Goal: find the biaxial strain in the (001) plane that gives Si2GeSnO8 (Pm) a density of 5.395 g/cm³, to within 0.010 g/cm³. Method: MACE-MPA-0 in MACE 0.3.16. Only -2, -1, 0, +1 and +2 % can be used as settings.

The first run is at 0 %. It gives 5.442 g/cm³.

The value so far is too high. Since stretching a crystal usually lowers its density, the next setting is +1 %. It gives 5.388 g/cm³.

This meets the target of 5.395 g/cm³. The search took two runs.

To hit 5.395 g/cm³ exactly, the setting would be about +0.87 %. This is an interpolation between the runs.